### Finding the share of Sb replaced by As that gives AlGa4Sb5 (Imm2) a chosen formation energy

Calculations with optB88-vdW in CP2K 2026.2 are used to find out at which share of Sb replaced by As the formation energy of AlGa4Sb5 (Imm2) equals −0.3378 eV/atom, within 0.0100 eV/atom. Only the following settings are available for runs: 0, 40, 60, 80 and 100 %.

The first run, at 0 %, gives −0.1890 eV/atom. The result at the extreme setting exceeds the target, which leaves settings on a single side. Of these, 40 % is the next to run, and it returns −0.2520 eV/atom. Drawing a straight line through the last two results, we expect the target near 94 %. We run at 100 %, the closest setting available, and obtain −0.3900 eV/atom. If the value changes linearly, the target lies at about 77 %. So we take 80 %, the nearest setting, and find −0.3400 eV/atom. Since this is within the tolerance, the search is finished after four runs.

The runs discussed so far are summarised below, in the sequence in which they were performed.

\begin{tabular}{lr}
\hline
share replaced (\%) & formation energy (eV/atom) \\
\hline
0 & -0.1890 \\
40 & -0.2520 \\
100 & -0.3900 \\
80 & -0.3400 \\
\hline
\end{tabular}